We look for the pressure that brings the phonon-limited resistivity at 300 K of Ti (fcc) to 36.08 μΩ cm, within 0.30 μΩ cm, calculating each setting with PBEsol in the unnamed code. Only the settings 0, 4, 8 and 12 GPa are available, so the search is limited to these values.

Run one is at 8 GPa. It gives 31.84 μΩ cm. Too low so far. To learn which way to move, we add a run at 0 GPa, which gives 36.10 μΩ cm. That is within the tolerance, and the search ends after two runs.